## Finding the pressure that gives Pt3Sn (Cu3Au type) the wanted volume per atom

The question for Pt3Sn (Cu3Au type) is which pressure puts its volume per atom at 16.030 Å³, allowing 0.030 Å³ either way. We find out with r2SCAN calculations in the unnamed plane-wave code. Only the settings 0, 2, 4 and 8 GPa were available for the calculations.

We start at 0 GPa, which gives 16.307 Å³. The value so far is too high. Since pressure lowers the volume per atom, the next setting should lie on the side that corrects this, so we try 4 GPa, which gives 16.028 Å³. Since the result now agrees with the target within the tolerance, no further runs are needed. From interpolation between the runs, exactly 16.030 Å³ corresponds to roughly 3.97 GPa.